Question: which of 13 germanium vacancies has a defect formation energy of 9.6 eV, within 0.3 eV? The defect formation energy is calculated for one candidate at a time with PBE in Quantum ESPRESSO. Earlier calculations give the following outward shift of the neighbours for the candidates.

```
candidate  crystal structure                                                                 defect  mean outward shift of neighbours (Å)
LaAuGe                P6_3mc                                           Ge vacancy, cell of 23 atoms                                   0.0
Si2Ge5Sn                 R3m                             Ge vacancy (site 2 of 5), cell of 31 atoms                                  -0.6
SiGeO4                  Cmmm  Ge vacancy, +1.6% biaxial strain in the (001) plane, cell of 23 atoms                                   0.1
Si2GeN4               P2_1/m                                           Ge vacancy, cell of 27 atoms                                   0.1
Si4Ge3C                P-43m                                           Ge vacancy, cell of 31 atoms                                  -0.4
Ti2SiGe                 Pmmm                                           Ge vacancy, cell of 31 atoms                                   0.0
HfSiGe2O8                 P2                             Ge vacancy (site 2 of 2), cell of 23 atoms                                   0.2
BaAlGe                 P-6m2                                           Ge vacancy, cell of 23 atoms                                  -0.1
Si3Ge4Sn                 R3m                             Ge vacancy (site 8 of 8), cell of 47 atoms                                  -0.5
SiGe                    Pmma                                           Ge vacancy, cell of 31 atoms                                  -0.3
Si3GeO8                 P2/m                                           Ge vacancy, cell of 47 atoms                                   0.1
Si7Ge2Sn                 R3m                            Ge vacancy (next to 4 Si), cell of 29 atoms                                  -0.3
MoGe2                 I4/mmm                                           Ge vacancy, cell of 26 atoms                                   0.0
```

Among germanium vacancies, those with a larger outward shift of the neighbours have mostly had a higher defect formation energy in earlier results. The choice follows this trend. For the Ge vacancy in Si2Ge5Sn, calculated first, the result is 2.2 eV. A larger outward shift of the neighbours should raise the result. Candidate the Ge vacancy in BaAlGe (-0.1 Å) gives 2.3 eV. Since the value is below the target, the Ge vacancy in HfSiGe2O8 follows, with its larger outward shift of the neighbours of 0.2 Å. It gives 9.8 eV. This crystal is the one sought. Search complete.